The search looks among 11 crystals of space group C2/c for one with a band gap of 5.5 eV, within 0.2 eV. Each candidate is calculated in turn with HSE06 in VASP 6.6.1. The geometries come from an earlier relaxation with PBEsol. The table below gives the known mean atomic mass of every candidate.

| candidate | mean atomic mass (u) |
|---|---|
| Li2ZrO3 | 26 |
| ScCuW2O8 | 50 |
| Zr3HfO8 | 48 |
| Li2HfO3 | 40 |
| NaNiSe2 | 60 |
| LuNbO4 | 55 |
| SbO2 | 51 |
| Cd2As3I | 96 |
| K2HfF6 | 41 |
| ScInSi2O7 | 30 |
| NiAs2 | 70 |

In crystals of space group C2/c, the mean atomic mass and the band gap mostly move in opposite directions, as earlier results show. Those with a higher mean atomic mass thus tend to have a smaller band gap. This guided the search.

First, ScCuW2O8 is tried. It gives a band gap of 1.7 eV. The result is below the target. So the next candidate has a lower mean atomic mass: Li2ZrO3, at 26 u. It gives 5.6 eV. The crystal meets the condition. The search took two runs.